Which of 10 crystals that contain antimony has a band gap of 1.44 eV, within 0.10 eV? The band gap is calculated with HSEsol in the unnamed plane-wave code, one candidate at a time. Before these calculations, all structures had been relaxed with PBE.

The candidates and their known mean atomic masses are:

| candidate | structure | mean atomic mass (u) |
|---|---|---|
| Al2GaInSb4 | Cm | 90.69 |
| Ba2AlSbO6 | P4/mmm | 51.94 |
| K4TaSbO6 | P3 | 46.26 |
| Ca2TaSbO6 | I4/m | 47.89 |
| Ga4In3Sb4As3 | R3m | 95.37 |
| Al2SbP | R3m | 51.67 |
| GaInSbAs | P3m1 | 95.31 |
| GaInSb2 | R3m | 107.02 |
| Al3Ga2Sb2N3 | R3m | 50.59 |
| YNiSb | half-Heusler | 89.79 |

For crystals that contain antimony, earlier results link the mean atomic mass to the band gap: where the mean atomic mass is higher, the band gap is mostly smaller. The choice of candidates follows this.

First, Al2GaInSb4 is calculated: 0.59 eV. Too low, so the search moves to a lower mean atomic mass. YNiSb, with 89.79 u, gives 0.43 eV. The result for YNiSb moved away from the target, against the rule of thumb. So the mean atomic mass is not all that counts, and the search goes on. With the value too low, the next candidate is Ba2AlSbO6, with a lower mean atomic mass (51.94 u). It yields 1.37 eV. After three runs, Ba2AlSbO6 gives 1.37 eV, which meets the target of 1.44 eV.